Finding the share of Hf replaced by Zr that gives Hf3Sn3N8 (R-3m) a chosen density

At which share of Hf replaced by Zr does the density of Hf3Sn3N8 (R-3m) reach 7.11 g/cm³, to within 0.10 g/cm³? Calculations with PBE in CP2K 2026.2 answer this. Runs are possible only at 0, 33.3, 66.7 and 100 %.

The search begins at 0 %, which gives 8.76 g/cm³.

66.7 % comes next and gives 7.09 g/cm³. The opening run, made at the end of the range, came out too high, which left only one direction to search.

The result is within the tolerance. The search is complete after two runs.